Goal: a minimum direct gap of 0.343 eV (tolerance 0.008 eV) for MgPbSe2 (I4/mcm), by adjusting the pressure. Method: HSEsol in VASP. I took the structures from an earlier relaxation at the PBE level. My runs are restricted to a fixed set of settings, namely 0, 1, 2 and 4 GPa.

The first run, at 0 GPa, gave 0.384 eV. I started at the end of the available range and got a value that was too high. That leaves only the settings on one side, and I continued with 1 GPa, which gave 0.346 eV. The result lies within the tolerance of the target, so no further runs are needed.